Here is how I searched 13 crystals of three elements for a maximum zone-centre phonon frequency without LO shift of 831.4 cm⁻¹, to within 20.0 cm⁻¹. Each candidate was calculated separately with r2SCAN+rVV10 in VASP 6.6.1.

The table below lists the volume per atom of each candidate, which I took from earlier calculations.

```
candidate	structure	volume per atom (Å³)
GaInSb2	P3m1	31.7
Sb2TeSe2	R-3m	28.9
B2SbAs	P3m1	15.8
MoAsBr	R3m	20.7
HfSiS	P4/nmm	16.4
PtMoTe4	P-6m2	26.0
HfSeS	P3m1	23.7
GaInS2	P6_3mc	23.8
GePbC2	P-6m2	17.7
GaInS2	R3m	23.7
Al3SbAs2	I-4m2	24.8
GeSnO4	Cmmm	10.7
MoTeS	R3m	21.3
```

Earlier results for crystals of three elements show that those with a larger volume per atom mostly have a lower maximum zone-centre phonon frequency without LO shift, so I used that to guide my choice.

1. I began with MoAsBr and found a maximum zone-centre phonon frequency without LO shift of 315.2 cm⁻¹.
2. That was too low. I tried GeSnO4 next, with a volume per atom of 10.7 Å³, which is smaller, and found 831.8 cm⁻¹.

That makes this the crystal I was after, matching 831.4 cm⁻¹ closely enough.